Runs with PBE in GPAW are to find the share of In replaced by Sc at which the volume per atom of YAl2InN4 (P3m1) is 13.45 Å³, within 0.02 Å³. Runs are possible only at 0, 33.3, 66.7 and 100 %.

First run at 66.7 %: 13.57 Å³. Too high, and the direction is not yet known, so a second run at 33.3 %: 13.69 Å³. The step went the wrong way, so next is 100 % on the other side: 13.44 Å³. The target of 13.45 Å³ is met within tolerance, so the search stops here. By interpolation between runs, 13.45 Å³ itself lies at about 97.4 %.